We want to find the strain along [001] under uniaxial stress at which B8SbAsP6 (Amm2) has a volume per atom of 12.384 Å³, give or take 0.010 Å³. To find it, we run r2SCAN calculations in VASP. The available settings are limited to -3.6, -2.4, -1.2 and 0 %.

We start at 0 % and get 12.576 Å³. Our current value is too high, and stretching a crystal usually gives it more volume. The search therefore moves to -1.2 %, which gives 12.481 Å³.

Drawing a straight line through the last two results, we expect the target near -2.4 %. We take the closest available setting, -2.4 %, and get 12.390 Å³. The result is close enough to the target, so we are done after three runs.